For W2Si3C5 (R3m), the aim is a uniaxial stress of 6.4 GPa, within 0.9 GPa. The question is what strain along [0001] under uniaxial stress gets there, and PBEsol calculations in VASP 6.6.1 answer it. The search is confined to -2, -1, +1 and +2 %, as these are the only settings at which runs can be made.

At +2 %, the starting point, the result is 8.7 GPa.

It is well established that more stretching needs more tensile stress. Given that the current value is too high, +1 % is the natural next choice, and it yields 4.4 GPa.

Neither +1 % nor +2 % lands within the tolerance, although these neighbouring settings give results on either side of 6.4 GPa. The nearer one is +1 %, with 4.4 GPa. Interpolating in a straight line, the target would be reached at about +1.5 %.